Using MACE and MACE-MPA-0, we look for the share of Ga replaced by Al at which the calculated formation energy of GaN (P4_2/mnm) equals −0.4545 eV/atom, allowing a deviation of 0.0500 eV/atom. Only 0, 25, 50, 75 and 100 % are available as settings for the runs, and any answer must be chosen from among them.

A first run at 75 % gives a value of −1.1866 eV/atom. This is too low, and from a single run we cannot tell which way to go, so we make a second run at 50 %. It gives −0.9577 eV/atom. The direction was right, the distance too small. Going on to 25 %, we get −0.7200 eV/atom. Since the last step helped but fell short, we take a further step to 0 %. The result is −0.4847 eV/atom. That is close enough to the target of −0.4545 eV/atom, and the search stops after four runs.